On the choice of strain along [100] under uniaxial stress for a specified minimum direct gap in Li4PbSe2I2 (P4/mmm)

We determine the strain along [100] under uniaxial stress for which the minimum direct gap of Li4PbSe2I2 (P4/mmm) comes to 1.41 eV, within 0.01 eV, by a sequence of calculations with HSE06@PBE in GPAW. All calculations use structures relaxed beforehand with PBE. At settings other than 0, +1.2, +2.4 and +3.6 %, no runs could be done.

The calculation at 0 % serves as a starting point and gives 1.46 eV. The value from the first run is too high, and that run used the extreme setting. Accordingly, the search continues on the one remaining side with +2.4 %, which gives 1.37 eV. A straight line through the last two runs reaches the target at about +1.3 %. The nearest available setting is +1.2 %, which gives 1.41 eV. This result is close enough to the target of 1.41 eV, so the search stops here, after three runs in total.